The goal is to find, among 11 crystals that contain thallium, a crystal with a maximum zone-centre phonon frequency without LO shift of 108.1 cm⁻¹. A deviation of 20.0 cm⁻¹ is accepted. The maximum zone-centre phonon frequency without LO shift of each candidate is computed separately with PBE in the unnamed plane-wave code. The table below gives the volume per atom of each candidate, taken from earlier calculations.

| candidate | volume per atom (Å³) |
|---|---|
| Tl3AsSe3 (R3m) | 31.5 |
| MgScTlAg (F-43m) | 21.1 |
| CsTlClF2 (Imm2) | 27.6 |
| Tl6BiSb5 (P-4m2) | 39.9 |
| Tl2SnPbI6 (P4/mmm) | 49.9 |
| CsTlBrF2 (Imm2) | 29.4 |
| KTlSnF6 (P3m1) | 17.6 |
| Tl2Te5 (I4/m) | 37.7 |
| TlAuSnF6 (P3m1) | 17.5 |
| Tl2SnCl6 (Fm-3m) | 30.1 |
| Y3ZnTlP4 (P-43m) | 30.3 |

For crystals that contain thallium, earlier results link the volume per atom and the maximum zone-centre phonon frequency without LO shift. Where the volume per atom is larger, the maximum zone-centre phonon frequency without LO shift is mostly lower. This guides the selection.

1. We start with CsTlBrF2. The calculation gives 334.5 cm⁻¹.
2. The target is lower than this result. A candidate with a larger volume per atom is therefore chosen. Tl6BiSb5, at 39.9 Å³, gives 130.0 cm⁻¹.
3. The value is above the target. The next candidate needs a larger volume per atom. Tl2SnPbI6 has 49.9 Å³ and gives 113.4 cm⁻¹.

The tolerance is met by this crystal. The search took three runs in total.